**WMoSe4 (P-6m2): adjusting biaxial strain in the (0001) plane to reach a set density**

The density of WMoSe4 (P-6m2) should come to 8.10 g/cm³, within 0.02 g/cm³. The biaxial strain in the (0001) plane that achieves this is sought with PBE+D3(BJ) in GPAW. The available settings are -1, 0, +1 and +2 %, and nothing in between can be run.

The first run, at +1 %, gives 8.22 g/cm³. So far the result is too high, and stretching a crystal usually lowers its density. That points to +2 %, which gives 8.09 g/cm³. That is within the tolerance of the target, so the search ends.